The aim is to determine at which pressure the minimum direct gap of Cd5Te3Se2 (I-4m2) reaches 0.680 eV, within 0.010 eV. This is addressed with calculations at the PBEsol level in SIESTA 5.4.2. Calculations are available only at 0, 1, 2, 3 and 4 GPa.

The first run, at 0 GPa, gives 0.559 eV. A value that is too low at the very edge of the range leaves only one direction open. Accordingly, 1 GPa is tried next, with a result of 0.623 eV.

The last two results, joined by a straight line, point to about 1.9 GPa. The nearest available setting is used, at 2 GPa, and gives 0.682 eV. This lies within the tolerance, and no further runs are required.